A Debye temperature of 184 K, within 4 K, is the target for a search among 13 crystals of space group P3m1 that contain selenium. The calculations use SevenNet-0 in SevenNet 0.13.0, one candidate after another. For each candidate, the mean atomic mass is already available:

```
candidate    mean atomic mass (u)
Zn2TeSe                      84.3
Ni2SeS                       57.1
Cd6SeS5                      76.1
Mg2Cd2TeSe3                  79.7
Mg4TeSe3                     57.7
Cd6TeSe5                     99.7
Hg6TeSe5                    143.8
Mg3Se2S                      43.8
MgHgTeSe                    107.9
Zn4TeSe2S                    72.4
Mn2HgTe2Se                  107.4
HgCdSe2                     117.7
Zn2HgTe2Se                  110.9
```

Among crystals of space group P3m1 that contain selenium, a higher mean atomic mass has mostly gone with a lower Debye temperature in earlier results, and the search uses this as a guide. Starting with Mn2HgTe2Se, the result is 141 K. This is too low, so the next candidate has a lower mean atomic mass: Mg2Cd2TeSe3, at 79.7 u. It gives 186 K. This is the crystal that was looked for, and the search stops here.